## Adjustment of strain along [100] under uniaxial stress to set the mean nearest-neighbour distance of HfTi2NbO8 (Cmm2)

Question: at which strain along [100] under uniaxial stress does the mean nearest-neighbour distance of HfTi2NbO8 (Cmm2) reach 1.9552 Å, within 0.0007 Å? The answer is obtained from MACE-MPA-0 calculations in MACE. Calculations are available only at -2, -1, 0, +1 and +2 %.

The first run, at 0 %, gives 1.9566 Å. The result is too high. The next setting, -1 %, was taken on the side indicated by the fact that stretching a crystal usually moves its atoms apart. It gave 1.9529 Å. No available setting reaches 1.9552 Å within the tolerance. The two results that enclose it come from the neighbouring settings -1 % and 0 %. 0 % is the closer one, with 1.9566 Å. Linear interpolation places the target at about -0.4 %.